**Finding the right estimated Vickers hardness among crystals of space group P31m**

Among 12 crystals of space group P31m, one was sought with an estimated Vickers hardness of 6.2 GPa, within 0.3 GPa. The PET-OMat-S calculations, run in UPET 0.3.1, took one candidate at a time.

The volume per atom of the candidates had been calculated before, and the values appear in the table below.

```
candidate,volume per atom (Å³)
Si8GeSn3,24.25
Si6GeSn5,26.82
AlGa2In3N6,13.69
Ga6Sb3As2P,26.38
Si5Ge4Sn3,25.29
AlGa2In3As6,26.65
Ga6Sb3AsP2,25.86
Al3Ga3As2PN3,16.68
AlGa2In3Sb6,33.34
AlGa2In3P6,23.60
Si6Ge5Sn,22.85
B6AsP2N3,9.14
```

The choice of candidates drew on a pattern seen earlier in crystals of space group P31m: where the volume per atom was larger, the estimated Vickers hardness was mostly lower.

First came Si6Ge5Sn, and its estimated Vickers hardness turned out to be 7.2 GPa.

That was too high, so the next candidate had a larger volume per atom: Si8GeSn3, with 24.25 Å³. It gave 6.2 GPa.

The match was close enough to 6.2 GPa, and the search among the crystals ended with this one.